# A worked search: the elastic constant C33 of crystals that contain nitrogen

In this example we had 10 crystals that contain nitrogen and wanted to find one with an elastic constant C33 of 87.7 GPa, within 20.0 GPa. We calculated the elastic constant C33 with PET-OMAD-S in UPET, one candidate at a time. The following table shows the formation energy for each candidate, taken from earlier calculations.

```
candidate,structure,formation energy (eV/atom)
Zr3Ta2Nb2N7,R3m,-1.50
Zr2RuN3,P-3m1,-1.23
Zr3Hf3WN7,I4mm,-1.66
HfTiRuN3,P3m1,-1.16
ZrVN2,R-3m,-1.49
Hf2TiC2N,P3m1,-1.33
Ga6PN5,P31m,-0.48
In3P2N,I-4m2,-0.03
In3As2N,I-4m2,0.02
B2PN,R3m,-0.38
```

We used a trend seen in earlier results for crystals that contain nitrogen: those with a higher formation energy mostly had a lower elastic constant C33. This guided which candidate we picked.

The first candidate was Zr3Hf3WN7, and its elastic constant C33 came out as 554.4 GPa. We were above the target. Following the rule of thumb, we tried In3As2N, whose formation energy of 0.02 eV/atom is higher. The result was 88.5 GPa. Its result fell within the tolerance of the target, and we ended the search after two runs.